Target: a density of states near the Fermi level of 0.87 states/eV per atom for Zr2Si (I4/mcm), within 0.01 states/eV per atom. The setting varied is thickness of a film with (101) faces, and each run uses LDA in SIESTA. Structures come from an earlier relaxation with PBEsol. Calculations are restricted to 4.1, 6.2, 8.2 and 10.3 Å, with no values in between.

The first run, at 6.2 Å, gives 1.03 states/eV per atom. This lies above the target, and one point gives no direction. A second run at 4.1 Å returns 1.06 states/eV per atom.

The last step went the wrong way, so the next run is at 8.2 Å, on the other side. It gives 0.87 states/eV per atom. The result is close enough to the target, and no further runs are needed.